Using the unnamed code with PBE, runs at several values of the biaxial strain in the (100) plane are made until the density of CrWSi2Ge2 (Amm2) is within 0.03 g/cm³ of 8.85 g/cm³. Runs are available only at the following settings: -2, -1, 0, +1 and +2 %.

Starting at 0 %, the calculation gives 8.73 g/cm³. At this point the value is too low. We know that stretching a crystal usually lowers its density. Following that, the next choice is −1 %, and the result is 8.87 g/cm³. This result is close enough to the target of 8.85 g/cm³, and the search stops after two runs.